The biaxial strain in the plane normal to [111] at which Cu (fcc) reaches a target volume per atom

We determine the biaxial strain in the plane normal to [111] at which Cu (fcc) has a volume per atom of 11.20 Å³. The tolerance is 0.05 Å³. Calculations use PBEsol as implemented in the unnamed code. Calculations are available only at -4.77, -3.29, -0.98, 0 and +1.75 %.

We start at 0 %. This gives 11.32 Å³. The current result is too high. It is known that stretching a crystal usually gives it more volume. This points to −3.29 %, which yields 10.82 Å³.

A linear estimate places the target near −0.79 %. The closest available setting is −0.98 %. The run gives 11.17 Å³. It matches 11.20 Å³ within the tolerance. The search ends after three runs.